Calculations with PBE+D3(BJ) in the unnamed code are used to find the biaxial strain in the (100) plane that brings the mean nearest-neighbour distance of HfSnSe2S2 (P2/m) to 2.616 Å, within 0.001 Å. Calculations can be done at -0.5, 0, +0.5 and +1 % and at no other setting.

The first run, at 0 %, gives 2.612 Å. It is known that stretching a crystal usually moves its atoms apart. With the current value too low, the search continues at +1 %, which yields 2.620 Å.

A straight line through the last two runs reaches the target at about +0.50 %. The nearest setting available is +0.5 %, which gives 2.616 Å. The result lies close enough to 2.616 Å, so the search stops after three runs.